## Band gap of ThSiO4 (I4_1/amd) as a function of thickness of a film with (110) faces

This section searches for the thickness of a film with (110) faces that gives ThSiO4 (I4_1/amd) a band gap of 4.17 eV, with a tolerance of 0.02 eV. All runs use LDA, as implemented in VASP 6.6.1. Structural relaxation was done separately, with r2SCAN, before these calculations. The available settings are limited to 5, 7.6, 10.1 and 12.6 Å.

The search begins at 7.6 Å, with a result of 4.00 eV.

The value is below the target. Since a single run gives no direction, a second run follows at 12.6 Å, with 4.18 eV. At 12.6 Å, with 4.18 eV, the result lies within the tolerance, and the search ends after two runs.